Finding a target minimum direct gap among crystals of two elements

Among 10 crystals of two elements, which one has a minimum direct gap of 8.67 eV to within 0.20 eV? We calculate the minimum direct gap with WC+SOC in FLEUR MaX-R8.1, taking one candidate at a time. The atomic positions and cell shapes had already been relaxed with PBE before the present calculations.

The mean atomic mass of each candidate is already known and is listed in the table below.

| candidate | mean atomic mass (u) |
|---|---|
| HfO2 (P4_2/nmc) | 70.16 |
| Li3As (Fm-3m) | 23.94 |
| PbTe (rock salt) | 167.40 |
| LiF (rock salt) | 12.97 |
| Li3Sb (Fm-3m) | 35.65 |
| CsCl (CsCl type) | 84.18 |
| NaF (rock salt) | 20.99 |
| PbS (rock salt) | 119.63 |
| PbF2 (fluorite) | 81.73 |
| KF (rock salt) | 29.05 |

We know from earlier results that, within crystals of two elements, a higher mean atomic mass usually comes with a smaller minimum direct gap, and we let this guide the choice. We begin with KF, whose minimum direct gap comes out at 5.97 eV. To raise the value, the next candidate is LiF, with a lower mean atomic mass, namely 12.97 u. Its result is 8.71 eV. Since the result falls within the tolerance, the search ends with this crystal.